Here it is shown how the pressure can be found at which the volume per atom of GaS (R-3m) equals 20.389 Å³ to within 0.100 Å³. Each run is a calculation with MACE-MPA-0+D3(BJ) in MACE 0.3.16. The choice of settings is limited, since a run can be set up only at 0, 1, 2 and 4 GPa.

To begin with, a calculation is made at 4 GPa. It gives 19.757 Å³. A value that is too low has been obtained. As pressure lowers the volume per atom, the next run is made at 2 GPa. This run yields 20.439 Å³. The required accuracy has been reached, and the search is finished with two runs. When the results of the runs are interpolated, a setting of about 2.15 GPa is found for exactly 20.389 Å³.